Which biaxial strain in the (11-20) plane gives Ge3N4 (P31c) the wanted band gap

At which biaxial strain in the (11-20) plane does the band gap of Ge3N4 (P31c) reach 2.102 eV, within 0.020 eV? We answer this with PBEsol calculations in GPAW 26.7.0. Only the settings -1.5, 0, +1.5 and +3 % are available for runs.

Starting at 0 % gives 2.247 eV. The result exceeds the target. A second run at -1.5 % is needed to see the trend, and it yields 2.334 eV.

A straight line through the last two runs reaches the target at about +2.5 %. The nearest available setting is +3 %, which gives 1.884 eV. Fitting a straight line to the last two results puts the target near +0.8 %. The run at +1.5 %, the nearest setting, gives 2.091 eV. The value is close enough to the target, so the search ends after four runs.